The question here is which of 10 crystals that contain hafnium has a band gap of 3.613 eV, within 0.100 eV. The band gap is calculated with PBE in Quantum ESPRESSO, for one candidate at a time. Before these calculations were made, the structures had been relaxed with a different method, PBEsol.

The candidates are listed below together with their mean atomic mass, which is known already.

| candidate | structure | mean atomic mass (u) |
|---|---|---|
| ZrHfPb2O6 | I4mm | 78.0 |
| Hf2MoCN2 | P3m1 | 82.2 |
| HfZn2SiO6 | R3 | 43.3 |
| HfSiGeN4 | P2_1/m | 47.9 |
| Ba2ZrHfO6 | P4/mmm | 64.0 |
| ZrHf2Ti3Al2Ni | Pm | 78.3 |
| Ba2HfTiO6 | P4/mmm | 59.7 |
| Sr3Hf2SnO9 | Cmmm | 58.8 |
| YHfN2 | P4/mmm | 73.9 |
| Zr2HfGeO8 | P-4m2 | 46.8 |

Earlier results for crystals that contain hafnium show that those with a higher mean atomic mass mostly have a smaller band gap. This guides the choice among the candidates. A first calculation, for Ba2HfTiO6, gives 1.871 eV. The value is below the target, and the next candidate is therefore HfZn2SiO6, whose mean atomic mass of 43.3 u is lower. Its result is 3.564 eV. With this value inside the tolerance, the crystal in question has been found.